The question is which biaxial strain in the (001) plane brings the in-plane stress of TiTaSiGe (Pmmm) to 2.8 GPa, within 0.4 GPa. Calculations with r2SCAN in VASP 6.6.1 answer it. Runs are available only at -2, -1, +1 and +2 %.

The search begins at −1 %, with a result of −2.0 GPa. Current result: too low. Because more stretching needs more tensile stress, the search moves to +1 %. Result: 1.9 GPa.

Not far enough yet. Continuing in the same direction to +2 %: 3.8 GPa. No setting meets the tolerance. The target 2.8 GPa lies between the results of the neighbouring settings +1 % and +2 %, but neither is close enough. The closest is +1 %, at 1.9 GPa. Linear interpolation between the two reaches the target at about +1.5 %.